Tuning the in-plane stress of TaNbW2Se4S4 (P-6m2) through the biaxial strain in the (0001) plane

I wanted to find the biaxial strain in the (0001) plane at which TaNbW2Se4S4 (P-6m2) has an in-plane stress of 3.59 GPa (tolerance 0.40 GPa), so I ran the unnamed code with PBE+D3(BJ) at several settings. Runs are possible only at -1.6, -0.8, +0.8 and +1.6 %.

I began with +0.8 %, which gave 1.91 GPa. The last result was too low, and since more stretching needs more tensile stress, +1.6 % was the sensible next setting. That run gave 3.71 GPa. That falls within the tolerance, so I did not need further runs. It took two runs in all.